To find a crystal with an ionisation energy of 6.3 eV, within 0.1 eV, among 10 films with (110) faces, we calculate the ionisation energy of the candidates one by one, with LDA in VASP. Before these calculations, the structures had been relaxed with a different method, PBE. The following table lists the band gap for each candidate, taken from earlier calculations.

```json
[
  {"candidate": "PbSnS2(110)", "crystal structure": "Pmc2_1", "film": "14.8 Å", "band gap (eV)": 1.1},
  {"candidate": "InAs(110)", "crystal structure": "zinc blende", "film": "6.5 Å", "band gap (eV)": 0.5},
  {"candidate": "ZnSe2(110)", "crystal structure": "Pa-3", "film": "4.5 Å", "band gap (eV)": 0.9},
  {"candidate": "GaP(110)", "crystal structure": "zinc blende", "film": "5.8 Å", "band gap (eV)": 0.4},
  {"candidate": "GeSe2(110)", "crystal structure": "I-42d", "film": "10.7 Å", "band gap (eV)": 1.3},
  {"candidate": "SnS(110)", "crystal structure": "Pnma", "film": "3.8 Å", "band gap (eV)": 0.9},
  {"candidate": "GeO2(110)", "crystal structure": "rutile", "film": "15.9 Å", "band gap (eV)": 1.2},
  {"candidate": "Ca3BN3(110)", "crystal structure": "P4/mmm", "film": "10.1 Å", "band gap (eV)": 0.7},
  {"candidate": "SnSiO4(110)", "crystal structure": "C222_1", "film": "15.8 Å", "band gap (eV)": 2.4},
  {"candidate": "Y2Si2O7(110)", "crystal structure": "C2/m", "film": "16.3 Å", "band gap (eV)": 4.1}
]
```

In earlier results for films with (110) faces, the band gap and the ionisation energy mostly rise together: a larger band gap tends to come with a higher ionisation energy. This informs which candidate we take.

Our first choice is Y2Si2O7(110). The result is 6.6 eV. We are above the target, so we move to a smaller band gap and take SnSiO4(110) (2.4 eV). The result is 8.6 eV. With SnSiO4(110), the value went the wrong way despite the rule of thumb. Evidently the band gap is not the only factor, and the search goes on. Since the value is too high, we pick a candidate with a smaller band gap. That is Ca3BN3(110), at 0.7 eV, which yields 3.1 eV. If we draw a straight line through the last two results, the target falls at a band gap of roughly 1.7 eV. The closest candidate left is GeSe2(110), at 1.3 eV, which yields 6.3 eV. That matches the target of 6.3 eV, so this crystal is the one sought.